## Finding the pressure that gives ZrTi2VSi4 (Pmmm) a chosen lattice parameter b

Problem: find the pressure for which the calculated lattice parameter b of ZrTi2VSi4 (Pmmm) lies within 0.0100 Å of 4.2261 Å. Method: PBEsol, in VASP. Only the following settings are available for runs: 0, 5, 10 and 20 GPa.

Starting at 0 GPa, we find 4.2979 Å. Here pressure usually shortens the lattice parameters. With the value so far too high, that places the next run at 5 GPa, and the result there is 4.2237 Å. This result is close enough to the target of 4.2261 Å, and we stop here after two runs. Between the runs, interpolation puts the exact target of 4.2261 Å at about 4.84 GPa.